Target: a band gap of 4.33 eV, within 0.10 eV. Candidates: 10 crystals of two elements. Method: revTPSS in VASP, one calculation per candidate. Before these calculations, the crystal structures were relaxed with r2SCAN+D3(BJ).

Here is the mean atomic mass of every candidate, which is known beforehand.

| candidate | mean atomic mass (u) |
|---|---|
| Sb2O3 (Fd-3m) | 58.3 |
| BiI3 (R-3) | 147.4 |
| HfCl3 (P6_3/mcm) | 71.2 |
| AuBr (P4_2/ncm) | 138.4 |
| As2O3 (Fd-3m) | 39.6 |
| WS2 (R3m) | 82.7 |
| GeBr4 (P2_1/c) | 78.4 |
| P2O3 (Fd-3m) | 22.0 |
| HgF (I4/mmm) | 109.8 |
| Bi2O3 (Fd-3m) | 93.2 |

The choice is guided by a trend seen earlier for crystals of two elements: those with a higher mean atomic mass tend to have a smaller band gap. First up is BiI3, which gives 2.56 eV. Too low, so the next pick has a lower mean atomic mass. That is Bi2O3, at 93.2 u, and it comes out at 2.63 eV. Below target. Next is As2O3, chosen for its lower mean atomic mass (39.6 u), and it gives 4.28 eV. That matches 4.33 eV closely enough, so this crystal is the one.